Which biaxial strain in the (001) plane brings the volume per atom of TiTaNbCo9 (P4mm) to 11.75 Å³? We accept anything within 0.02 Å³. To find out, we run PET-OMat-S in UPET. There are runs at -2, -1, 0, +1 and +2 %. Those are the only settings we can use.

At −2 %, the first run gives 11.64 Å³. The value came out too low. What we know is that stretching a crystal usually gives it more volume. So −1 % is the sensible next step. It gives 11.74 Å³. That is close enough to the target. The search took two runs.